The search seeks, among 10 crystals that contain zinc, one with a maximum zone-centre phonon frequency without LO shift of 595 cm⁻¹ to within 10 cm⁻¹, calculating each candidate in turn with MACE-MPA-0+D3(BJ) in MACE. Earlier calculations give the following bulk moduli for the candidates.

<table>
<tr><th>candidate</th><th>structure</th><th>bulk modulus (GPa)</th></tr>
<tr><td>MgZn3Cd2O6</td><td>Cm</td><td>115.52</td></tr>
<tr><td>Zn2TeSe</td><td>P3m1</td><td>54.41</td></tr>
<tr><td>MgZnCdS3</td><td>P3m1</td><td>63.36</td></tr>
<tr><td>MgZnCd2O4</td><td>Cm</td><td>103.04</td></tr>
<tr><td>MgZnHgTe3</td><td>Cm</td><td>44.16</td></tr>
<tr><td>Zn3Cd2HgSe6</td><td>P3m1</td><td>54.42</td></tr>
<tr><td>Mg3Zn4O7</td><td>Imm2</td><td>132.25</td></tr>
<tr><td>SrZn2O3</td><td>Immm</td><td>126.97</td></tr>
<tr><td>Zn3Cd3Se5S</td><td>P3m1</td><td>55.76</td></tr>
<tr><td>MgZn2Se3</td><td>P3m1</td><td>58.55</td></tr>
</table>

Earlier results for crystals that contain zinc show that those with a higher bulk modulus mostly have a higher maximum zone-centre phonon frequency without LO shift, which guides the choice of candidates.

The first candidate, MgZn3Cd2O6, gives a maximum zone-centre phonon frequency without LO shift of 535 cm⁻¹. Since the value is too low, SrZn2O3 follows, with its higher bulk modulus of 126.97 GPa. The result is 539 cm⁻¹. To raise the result, Mg3Zn4O7, with a higher bulk modulus of 132.25 GPa, is calculated next: 589 cm⁻¹. Mg3Zn4O7 gives 589 cm⁻¹, meeting the target after three runs.